To answer at which biaxial strain in the (001) plane the mean nearest-neighbour distance of TaFeSb (half-Heusler) reaches 2.561 Å within 0.001 Å, runs with PBEsol in VASP are carried out. Within this work, runs are possible at -1, -0.5, 0, +0.5 and +1 % and at no other settings.

Starting at 0 %, the calculation gives 2.550 Å. It is known that stretching a crystal usually moves its atoms apart. With the present value too low, the next run therefore uses +0.5 %, which yields 2.555 Å.

According to a linear estimate from the last two runs, the target lies near +1.10 %. The closest available setting, +1 %, gives 2.561 Å. Here the tolerance is met, and the search stops after three runs in total.